Using HSE06 in the unnamed code, the effective hole mass was calculated for one candidate at a time, to find which of 8 crystals of space group Cm reaches 0.16 mₑ, within 0.01 mₑ. The minimum direct gap of each candidate is known from earlier calculations and listed below.

```
candidate      minimum direct gap (eV)
Al5Ga3As4P4                       1.09
ZnAu2SnSe3S                       0.50
ZnAg2SnSe3S                       0.81
Zn3HgSe4                          1.46
Al2B4Sb2As3P                      1.28
CdCu2SnSe3S                       0.82
Al5Ga3Sb4As4                      0.72
Cu2HgSiTeSeS2                     1.28
```

Earlier data on crystals of space group Cm point the way here. Those with a larger minimum direct gap mostly show a larger effective hole mass.

The first candidate is Al5Ga3As4P4, whose effective hole mass comes out at 0.24 mₑ. The result lies above the target. We therefore moved to a smaller minimum direct gap and tried CdCu2SnSe3S (0.82 eV), which gives 0.42 mₑ. Here CdCu2SnSe3S moved the result away from the target, against expectation from the rule of thumb. The minimum direct gap alone does not settle it, and we go on. Since the value is too high, the next candidate should have a smaller minimum direct gap. That is ZnAu2SnSe3S, at 0.50 eV, and it yields 0.17 mₑ. That settles it. This crystal is the one looked for, after three runs in total.